# Tuning the lattice parameter a of Be2SiGeP4 (I-4) by share of P replaced by As

At which share of P replaced by As does the lattice parameter a of Be2SiGeP4 (I-4) come to 5.14 Å, to within 0.01 Å? This question is addressed through PBEsol calculations carried out in GPAW 26.7.0. The runs are restricted to 0, 25, 50, 75 and 100 %, and no other settings are available.

The initial run was made at 50 % and produced 5.25 Å.

This value is too high, and a single run does not show in which direction to proceed. A second run was therefore made at 0 %, giving 5.14 Å. The result is within the tolerance, so no further runs are required.